This search looks for the biaxial strain in the (001) plane at which the minimum direct gap of GaHO2 (Pmn2_1) comes to 4.11 eV, within 0.03 eV, using r2SCAN in the unnamed code. The search is limited to the settings -1, 0, +1 and +2 %.

At +1 %, the first calculation yields 3.90 eV. This is too low, and one run does not show which way to move, so the second run goes to 0 %. It gives 4.10 eV. With the result inside the tolerance around the target of 4.11 eV, the search finishes after two runs.